Search among crystals of four elements by formation energy

Among 12 crystals of four elements, a crystal with a formation energy of -1.815 eV/atom within 0.100 eV/atom is sought. The formation energy is calculated for one candidate at a time, with r2SCAN in VASP.

The table below lists the known mean atomic mass of each candidate.

| candidate | structure | mean atomic mass (u) |
|---|---|---|
| TiZnCu2Te4 | Aem2 | 94 |
| Ca8Bi3AsO2 | Amm2 | 75 |
| Ca3Ag3As2P | P-6 | 69 |
| Zr10AlGaSi6 | P-31m | 65 |
| TaFePb2O6 | Pmm2 | 75 |
| Al2Ga3InAs6 | Pm | 69 |
| La2ScAlO6 | P-6m2 | 45 |
| Na3LiTa4O12 | R32 | 50 |
| Sr2NbSnO6 | I4/m | 48 |
| Cu2HgGeTe4 | I-42m | 114 |
| Ta3Ge3SnC | Cm | 111 |
| AlGa2InP4 | R3m | 51 |

Among crystals of four elements, a higher mean atomic mass has mostly gone with a higher formation energy in earlier results. The choice of candidate is guided by this.

1. A value of -3.588 eV/atom is calculated for the first candidate, La2ScAlO6.
2. A higher mean atomic mass is sought because the last value is too low. The candidate Ca8Bi3AsO2 (75 u) is taken and gives -1.789 eV/atom.

The target of -1.815 eV/atom is met, so this is the crystal that was looked for.